Among 8 crystals with the rock-salt structure, we look for a lattice parameter a of 5.634 Å within 0.070 Å, calculating one candidate after another with rev-vdW-DF2 in CP2K 2026.2.

The mean atomic masses of the candidates, known in advance, are:

| candidate | mean atomic mass (u) |
|---|---|
| YP | 59.94 |
| YAs | 81.91 |
| YSb | 105.33 |
| CaTe | 83.84 |
| NaCl | 29.22 |
| TiC | 29.94 |
| NbC | 52.46 |
| YN | 51.46 |

Among crystals with the rock-salt structure, a higher mean atomic mass has mostly gone with a larger lattice parameter a in earlier results, and the search uses this as a guide.

The first candidate is YAs, and its lattice parameter a comes out as 5.812 Å. To bring the value down, the next candidate has a lower mean atomic mass. This is YP at 59.94 u, giving 5.655 Å. With this, the crystal that was looked for is found.